Using VASP with PBEsol, we calculate the elastic constant C12 of 10 crystals of space group P4/mmm that contain palladium one at a time, until one reaches 111.5 GPa within 6.0 GPa. The following table gives the volume per atom for each candidate, as obtained in earlier calculations.

```
candidate  volume per atom (Å³)
AuPd                      15.71
AuPd2Sn                   16.45
K2PdBr4                   33.13
PdGeO2                    12.06
K2PdF4                    18.08
HgPd                      17.06
K2PdCl4                   28.56
VPd                       13.61
SrPdO2                    13.85
Ti3Pd5                    15.02
```

To choose among the candidates, we use a trend seen in earlier results for crystals of space group P4/mmm that contain palladium: those with a larger volume per atom mostly show a lower elastic constant C12.

Our starting candidate is AuPd2Sn. Its elastic constant C12 turns out to be 135.7 GPa. Since the value is too high, the next candidate should have a larger volume per atom. We take K2PdF4, with 18.08 Å³, which gives 11.7 GPa. A linear estimate gives a volume per atom of about 16.77 Å³. Among the remaining candidates, HgPd comes closest at 17.06 Å³. It gives 113.3 GPa. Since this falls within the tolerance, this crystal is the answer, found after three runs.